# Lattice parameter c of ZnCdAsCl (R3m) as a function of pressure

Target: a lattice parameter c of 19.93 Å within 0.03 Å for ZnCdAsCl (R3m). Variable: pressure. Calculations: PBEsol, GPAW. Runs can be made only at 0, 0.5, 1, 1.5 and 2 GPa.

At 0 GPa, the first run gives 20.63 Å. It is known that pressure usually shortens the lattice parameters. With the value too high, the search moves to 1 GPa, which gives 20.21 Å.

Estimate (straight line, last two runs): 1.67 GPa. Available setting closest to it: 1.5 GPa, with 20.06 Å. The linear estimate is about 1.93 GPa, and the nearest setting available is 2 GPa. It gives 19.93 Å. This is within the tolerance, and the search ends.

Table of runs, in the order performed:

```
pressure (GPa)  c (Å)
0               20.63
1               20.21
1.5             20.06
2               19.93
```